Which share of Al replaced by Ga gives Al2AsP (R3m) a volume per atom of 21.393 Å³, to within 0.020 Å³? Calculations with PBEsol in VASP are used to find out. Consider only 0, 16.7, 66.7, 83.3 and 100 %, since runs at any other setting are not possible here.

The run at 0 % returns 21.657 Å³.
The first value is too high, and it was obtained at an end of the range. Only one direction is left. Setting 16.7 % gives 21.609 Å³.
The value moved toward the target but did not reach it, so we continue to 83.3 %. The result is 21.394 Å³.
The tolerance is satisfied, and the search is complete.